# PbS (rock salt): biaxial strain in the (001) plane required for a target minimum direct gap

Aim: find the biaxial strain in the (001) plane at which PbS (rock salt) has a minimum direct gap of 0.437 eV, within 0.006 eV. Calculations with PBE in Quantum ESPRESSO 7.5. Runs can be set up at -1, -0.5, 0, +0.5 and +1 %. Intermediate settings are not possible.

The first calculation, at 0 %, yields 0.503 eV.

Too high. One run does not show which way to go, so a second run at +1 %: 0.553 eV.

From a linear estimate through the last two points, the target lies at about -1.32 %. The nearest setting available is -1 %, which gives 0.441 eV.

That meets the target 0.437 eV within tolerance. Search stopped after three runs.